We determine the biaxial strain in the (0001) plane at which Ga2O3 (R-3c) attains a minimum direct gap of 3.184 eV to within 0.040 eV, using PBEsol in the unnamed plane-wave code. Runs can be carried out only at -2.4, -1.2, 0, +1.2 and +2.4 %, with no intermediate settings.

The search begins at 0 %, with a result of 2.953 eV. The value is too low. To learn which way to move, a second run at −1.2 % is made, giving 3.106 eV. The last step went in the right direction but not far enough, so −2.4 % is next. It gives 3.200 eV. This value falls inside the tolerance, which concludes the search. Linear interpolation places exactly 3.184 eV at roughly −2.20 %.

Below, the runs appear in the order in which they were made.

```json
[
  {"strain (%)": 0, "minimum direct gap (eV)": 2.953},
  {"strain (%)": -1.2, "minimum direct gap (eV)": 3.106},
  {"strain (%)": -2.4, "minimum direct gap (eV)": 3.200}
]
```